Calculations with MACE-MPA-0, performed in MACE, are used to locate the biaxial strain in the (001) plane at which Al2SiO5 (Pnnm) has a density of 3.131 g/cm³, within 0.005 g/cm³. Calculations are available only at the following settings: -2.25, -1.5, -0.75 and 0 %.

Starting at 0 % gives a value of 3.036 g/cm³. It is well established that stretching a crystal usually lowers its density. As the current result was too low, the setting -0.75 % was the sensible next choice, and it returned 3.068 g/cm³. A straight line through the last two runs reaches the target at about -2.23 %. The nearest available setting is -2.25 %, which gives 3.134 g/cm³. This meets the target within the tolerance, and three runs were needed in all.

For reference, all of the runs discussed so far are collected in the following table, in the sequence in which they were made.

| strain (%) | density (g/cm³) |
|---|---|
| 0 | 3.036 |
| -0.75 | 3.068 |
| -2.25 | 3.134 |